We want a crystal with a formation energy of −2.0278 eV/atom, give or take 0.1000 eV/atom, from a set of 16 crystals that contain molybdenum. Each candidate gets its own PBEsol calculation in SIESTA 5.4.2. For reference, the table below gives the mean nearest-neighbour distance of the candidates, taken from earlier calculations.

```
candidate                  mean nearest-neighbour distance (Å)
ReMoO6 (P6/mmm)                                         1.8777
Mg2WMoH4O10 (P1)                                        1.5491
Ba2MoO4 (I4/mmm)                                        2.2130
TiMoN (Pmn2_1)                                          2.0570
SrMoO3 (cubic perovskite)                               2.1414
TaMoC2 (C2/m)                                           2.1513
NiAg2PtMo4 (Pmm2)                                       2.6803
WMo (CsCl type)                                         2.7263
Ru6WMo (P-6m2)                                          2.6733
Al10WMo (P312)                                          2.7400
Ni6WMo (P-6m2)                                          2.5107
WMoO4 (P2/c)                                            1.9868
MoPbS4 (Cmmm)                                           2.4230
MnAlMo (I4mm)                                           2.5091
W3Mo2 (C2/m)                                            2.7248
CrMo2 (I4/mmm)                                          2.6110
```

In earlier results for crystals that contain molybdenum, the formation energy was mostly higher where the mean nearest-neighbour distance was larger. This helps decide which candidate to try.

Candidate one is ReMoO6, which gives −1.8610 eV/atom. Since the result is too high, we turn to Mg2WMoH4O10, which has a smaller mean nearest-neighbour distance (1.5491 Å). It gives −1.9992 eV/atom. That fits the target of −2.0278 eV/atom. The crystal is found after two runs.